## The pressure at which SrTiO3 (P4mm) reaches a target lattice parameter c

At which pressure does the lattice parameter c of SrTiO3 (P4mm) come to 3.78 Å, within 0.01 Å? Calculations with PBEsol, run in VASP 6.6.1, are used to find out. The settings open to calculation are limited to 0, 5, 10, 15 and 20 GPa.

The search begins at 0 GPa, which gives 3.91 Å.

At this stage the result is too high. It is known that pressure usually shortens the lattice parameters, so the search moved to 5 GPa, which gave 3.86 Å.

A linear estimate from the last two runs puts the target at roughly 13.0 GPa. The closest setting available is 15 GPa, and it gives 3.81 Å.

A straight line through the last two runs reaches the target at about 21.0 GPa. The nearest available setting is 20 GPa, which gives 3.78 Å.

As this is within the tolerance around the target, the search ends.